Screening films with (010) faces that contain molybdenum by work function

Task: which of 12 films with (010) faces that contain molybdenum has a work function of 4.700 eV, within 0.020 eV? We calculate the work function with PBEsol in VASP, one candidate at a time.

The table below shows the mean nearest-neighbour distance for each candidate. These values come from earlier calculations.

```
candidate	crystal structure	film	mean nearest-neighbour distance (Å)
TiMo3N2(010)	Imm2	4.2 Å	2.07
TiMoP2(010)	Imm2	9.8 Å	2.41
HfMoAs4(010)	Cm	6.7 Å	2.54
ZrMo2N3(010)	Cmc2_1	22.5 Å	2.15
NbW2MoSi8(010)	Cmmm	4.0 Å	2.49
TaNbW2Mo2(010)	Amm2	9.0 Å	2.71
TaW2Mo3(010)	Cmm2	4.5 Å	2.57
HfMoP2(010)	Imm2	8.6 Å	2.46
Pt2Mo(010)	Immm	7.9 Å	2.69
W2Mo3(010)	Fmmm	4.4 Å	2.55
Ta3Mo2(010)	Fmmm	4.6 Å	2.64
Ti2WMoC4(010)	C2/m	7.6 Å	2.08
```

Which candidate comes next? For films with (010) faces that contain molybdenum, earlier results help. A larger mean nearest-neighbour distance there mostly means a larger work function.

The search begins with TiMo3N2(010), which gives 3.976 eV. This falls short. We try Ta3Mo2(010), with a larger mean nearest-neighbour distance of 2.64 Å. It gives 4.686 eV. The search ends here, after two runs. This is the crystal we looked for.